Density as a selection criterion for crystals of space group P-6m2

Among 11 crystals of space group P-6m2 we look for a crystal whose density is 4.6 g/cm³ to within 0.2 g/cm³. Each candidate is calculated separately with PBE+D3(BJ), using GPAW.

The following table gives the known mean atomic mass of every candidate.

| candidate | mean atomic mass (u) |
|---|---|
| HfTeSe | 128.4 |
| VSbAs2F2 | 60.1 |
| TaReW2S8 | 82.6 |
| ZrMoS4 | 52.6 |
| TaPtW2Se8 | 114.6 |
| HfMoS4 | 67.1 |
| TiMoS4 | 45.3 |
| TiMoSe2S2 | 61.0 |
| ReW3S8 | 82.9 |
| NbSnS4 | 56.6 |
| ReTeS | 115.3 |

For crystals of space group P-6m2, earlier results indicate that a higher mean atomic mass mostly goes with a higher density. The search uses this relation.

1. The search begins with HfMoS4, and the result is 5.8 g/cm³.
2. The value is too high. Moving to a lower mean atomic mass, we calculate ZrMoS4, whose mean atomic mass is 52.6 u, and obtain 4.5 g/cm³.

With a result this close to 4.6 g/cm³, this crystal is the one looked for, and the search is complete.